This search finds the pressure that gives Ba2N (R-3m) a mean nearest-neighbour distance of 2.70 Å, within 0.01 Å. Each run is an r2SCAN calculation in the unnamed plane-wave code. Calculations are available only at 0, 0.5, 1 and 2 GPa.

The first run, at 0 GPa, gives 2.75 Å. The current value is too high, and pressure usually brings the atoms closer together. This points to 1 GPa as the next setting. It gives 2.73 Å. By a linear estimate the target lies at about 2.50 GPa. The run at 2 GPa, the nearest setting, gives 2.71 Å. Result: 2 GPa, giving 2.71 Å, which meets the target after three runs.